I now ask what biaxial strain in the (0001) plane brings the density of states near the Fermi level of TiWSiC (R3m) to 0.781 states/eV per atom, allowing a tolerance of 0.004 states/eV per atom. To find out, I carried out a series of PBEsol calculations in SIESTA. The available data are limited to the settings -2.4, -1.2, 0, +1.2 and +2.4 %.

The first run, at −2.4 %, gives 0.788 states/eV per atom. I began at one end of the range of settings, and the result there was too high. All remaining candidates lie on the opposite side, so the second run uses −1.2 %. It gives 0.779 states/eV per atom. This meets the target of 0.781 states/eV per atom within the tolerance, which concludes the search. Interpolation between the calculated points places exactly 0.781 states/eV per atom at approximately −1.47 %.